## A search among films with (10-10) faces for a given maximum atomic spin moment

This search covers 8 films with (10-10) faces. We seek a maximum atomic spin moment of 3.0 μB within 0.1 μB. Each candidate is calculated in turn with WC in FLEUR MaX-R8.1. Before these calculations, all structures had been relaxed with PBEsol. The density of states near the Fermi level of the candidates, from earlier calculations, is listed below.

```
candidate	crystal structure	film	DOS within 0.2 eV of the Fermi level (states/eV per atom)
MnBi(10-10)	NiAs type	14.6 Å	0.491
CrSb(10-10)	NiAs type	13.7 Å	0.509
NiPd(10-10)	–	9 Å, Ni at the surface	1.770
CrFe2(10-10)	–	10 Å, Fe at the surface	1.084
V3P2Se(10-10)	–	8 Å, Se at the surface	1.023
V3AsP2(10-10)	–	8 Å, As at the surface	0.927
MnSe(10-10)	NiAs type	13.1 Å	0.642
V3P2S(10-10)	–	8 Å, S at the surface	0.981
```

In earlier results for films with (10-10) faces, a smaller maximum atomic spin moment mostly comes with a higher density of states near the Fermi level. Candidates are chosen with this in mind.

A first calculation, for CrFe2(10-10), gives 2.3 μB. Below the target, the search moves to a lower density of states near the Fermi level and takes V3AsP2(10-10) (0.927 states/eV per atom). This gives 0.4 μB. The result for V3AsP2(10-10) moved away from the target, against the rule of thumb. So density of states near the Fermi level is not all that counts. The search goes on. Since the value is too low, we try MnBi(10-10). Its density of states near the Fermi level of 0.491 states/eV per atom is lower. The result is 3.5 μB. Linear estimate: a density of states near the Fermi level of about 0.561 states/eV per atom. Nearest remaining candidate: CrSb(10-10), at 0.509 states/eV per atom. Result: 2.9 μB. This crystal is the one sought, and the search stops.